Finding a crystal with a wanted band gap among films with (0001) faces

Here we look for a crystal with a band gap of 0.932 eV, within 0.200 eV, among 12 films with (0001) faces. One candidate at a time is calculated with LDA using VASP. Before we start, let's look at the mean nearest-neighbour distance of each candidate, as found in earlier calculations.

```
candidate        crystal structure                    film  mean nearest-neighbour distance (Å)
Mn3Ga(0001)               P6_3/mmc                   6.1 Å                               2.3565
Ni3Sn(0001)               P6_3/mmc                   8.4 Å                               2.4855
KLiNb2O6(0001)                   –   9 Å, K at the surface                               1.9572
LiNbO3(0001)                   R-3                  13.9 Å                               1.9113
NaLiNb2O6(0001)                  –  9 Å, Na at the surface                               1.9297
MgSnO3(0001)                   R-3                   9.3 Å                               1.9744
Ni(0001)                       hcp                  16.1 Å                               2.4120
Si3N4(0001)                 P6_3/m                   7.2 Å                               1.6731
Ti3Pb(0001)               P6_3/mmc                   4.7 Å                               2.7026
Ag3AuS2(0001)                  R32                   8.2 Å                               2.3234
Sb(0001)                      R-3m                  14.7 Å                               2.9114
Gd2O3(0001)                  P-3m1                  11.5 Å                               2.2807
```

Earlier results for films with (0001) faces show that those with a larger mean nearest-neighbour distance mostly have a smaller band gap. We can use this to guide the choice. We begin with Mn3Ga(0001). Its calculated band gap is 0.000 eV. This is too low, so a crystal with a smaller mean nearest-neighbour distance is taken next: Gd2O3(0001), with 2.2807 Å. It gives 2.757 eV. From the last two results, a linear estimate points to a mean nearest-neighbour distance of roughly 2.3309 Å. We try Ag3AuS2(0001), whose mean nearest-neighbour distance of 2.3234 Å is nearest, and obtain 1.030 eV. That does it: Ag3AuS2(0001) gives 1.030 eV, within range of 0.932 eV, after three runs.